One candidate at a time, calculations with PBE in VASP determine the formation energy until one of 11 crystals of four elements gives -1.24 eV/atom within 0.10 eV/atom.

Earlier calculations give the mean nearest-neighbour distance of each candidate, as the following table lists.

```
candidate,mean nearest-neighbour distance (Å)
MgZnAl4O8 (F-43m),1.94
ScGaInN3 (P2_1/m),2.21
Y4AsClO4 (C2/m),2.38
Ti3Co3Si2Ge (P-6),2.42
LaNiHgSi (Cmmm),2.60
Cs2VTlF6 (Fm-3m),2.32
CaMgCdS3 (P-62m),2.59
Au3Bi2PS6 (P-3m1),2.70
BaSrZn2Ge2 (P-6m2),2.85
Pb5Te2SeS2 (I4mm),2.95
In4BiSbP2 (Pmm2),2.72
```

In earlier results for crystals of four elements, the formation energy is mostly higher when the mean nearest-neighbour distance is larger. The candidates are chosen with this in mind.

A calculation for Cs2VTlF6, the first candidate, gives a formation energy of -2.68 eV/atom. The result falls short of the target. The search moves to a larger mean nearest-neighbour distance and takes In4BiSbP2 (2.72 Å), which gives -0.09 eV/atom. A straight line through the last two results puts the target at a mean nearest-neighbour distance of about 2.54 Å. Among the remaining candidates, CaMgCdS3 comes nearest (2.59 Å) and gives -1.21 eV/atom. The crystal therefore fits the target, which ends the search.